The aim is to find, among 9 crystals of space group Cm, one with a maximum zone-centre phonon frequency without LO shift of 348.9 cm⁻¹, within 20.0 cm⁻¹. Candidates are calculated one after another with PBE in CP2K.

Earlier calculations give the mean nearest-neighbour distance for each candidate, as listed below.

```json
[
  {"candidate": "Ge3TeSeS", "mean nearest-neighbour distance (Å)": 2.624},
  {"candidate": "LiPSe2", "mean nearest-neighbour distance (Å)": 2.372},
  {"candidate": "CrWP4", "mean nearest-neighbour distance (Å)": 2.260},
  {"candidate": "VGaSb4Se10", "mean nearest-neighbour distance (Å)": 2.511},
  {"candidate": "SiGe", "mean nearest-neighbour distance (Å)": 2.400},
  {"candidate": "AlIn5P2N4", "mean nearest-neighbour distance (Å)": 2.179},
  {"candidate": "Ge5Pb3", "mean nearest-neighbour distance (Å)": 2.612},
  {"candidate": "La2LuAlO6", "mean nearest-neighbour distance (Å)": 2.088},
  {"candidate": "LiSbSe2", "mean nearest-neighbour distance (Å)": 2.666}
]
```

Earlier results for crystals of space group Cm show that those with a larger mean nearest-neighbour distance mostly have a lower maximum zone-centre phonon frequency without LO shift. This guides the choice of the next candidate.

The first calculation, for AlIn5P2N4, gives 633.0 cm⁻¹. Too high. The search moves to a larger mean nearest-neighbour distance and takes Ge5Pb3 (2.612 Å). Its result is 227.1 cm⁻¹. The last two results, on a straight line, point to a mean nearest-neighbour distance of about 2.482 Å. Among those left, VGaSb4Se10 is closest with 2.511 Å. Its result is 348.0 cm⁻¹. This is the crystal the search was aiming for.